This search asks at which pressure ZrNbSi2 (Pmmm) reaches a lattice parameter b of 3.819 Å, within 0.002 Å. CP2K with PBE supplies the values. Only the settings 0, 2.5, 5, 7.5 and 10 GPa are available for a run, and the search stays within them.

We start at 5 GPa and obtain 3.797 Å. So far the value is too low. We know that pressure usually shortens the lattice parameters. This points to 2.5 GPa as the next setting, and it yields 3.808 Å. A straight line through the last two runs reaches the target at about 0.0 GPa. The nearest available setting is 0 GPa, and it gives 3.820 Å. The result falls within the tolerance, which completes the search.